Which of 15 crystals that contain sulfur has a bulk modulus of 53.7 GPa, within 1.0 GPa, is determined by calculating the bulk modulus of one candidate at a time with Stillinger-Weber in LAMMPS 22 Jul 2025. The table below lists the volume per atom of each candidate, taken from earlier calculations.

| candidate | volume per atom (Å³) |
|---|---|
| ZnHg4Se3S2 (Imm2) | 25.754 |
| Zn4Cd8Te4SeS7 (P1) | 26.077 |
| ZnCd2Se2S (I-4m2) | 25.016 |
| Zn5HgS6 (P3m1) | 20.624 |
| CdHgS2 (P-4m2) | 24.983 |
| Zn3CdTeSe2S (Cm) | 24.665 |
| ZnCd2Hg2S5 (Imm2) | 23.832 |
| Zn7Te2Se2S3 (Imm2) | 23.233 |
| ZnCd5SeS5 (P31m) | 24.438 |
| Zn5Cd2SeS6 (R3m) | 21.500 |
| Hg6TeSe3S2 (Pm) | 27.911 |
| Zn6Cd6Te2SeS9 (P31m) | 23.895 |
| Cd2TeS (P-4m2) | 29.128 |
| Cd2TeS (Pmn2_1) | 29.089 |
| Cd5TeSe2S2 (Imm2) | 27.637 |

For crystals that contain sulfur, earlier results indicate that the bulk modulus is mostly lower where the volume per atom is larger. This trend is used to select the next candidate.

For the first candidate, Zn4Cd8Te4SeS7, the bulk modulus comes out as 61.2 GPa. Since the value exceeds the target, the search moves to a larger volume per atom and takes Cd5TeSe2S2 (27.637 Å³). Its result is 53.6 GPa. The value is within the tolerance of the target, so this is the crystal that was looked for, and two runs were needed.